Task: find the pressure at which the mean nearest-neighbour distance of LiCoO2 (R-3m) reaches 1.9371 Å, within 0.0020 Å. Calculations use r2SCAN in GPAW 26.7.0. The available settings are limited to 0, 5, 10 and 15 GPa, and no runs are possible in between.

Starting at 0 GPa, the result is 1.9651 Å.

The result so far is too high, and pressure usually brings the atoms closer together. On that basis the search continues with 10 GPa, which returns 1.9360 Å.

The search ends here, since the result is close enough to the target. Total: two runs.

From the runs, the setting for exactly 1.9371 Å is estimated by interpolation at about 9.62 GPa.